I wanted to find the strain along [010] under uniaxial stress at which Bi2S3 (Pnma) had a minimum direct gap of 1.253 eV, to within 0.006 eV, and ran PBE+D3(BJ) calculations in VASP to find it. I was limited to runs at -2, -1, 0, +1 and +2 %, so no intermediate settings were tried.

The first run, at −2 %, gave 1.341 eV. The result from the first run, made at an end setting, was too high. Because no setting existed past that end, the search could only continue in one direction, and 0 % gave 1.287 eV. A linear estimate from the previous two points gave about +1.3 %. I ran the nearest available setting, +1 %, which gave 1.256 eV. That was within the tolerance of the target, so the search stopped there.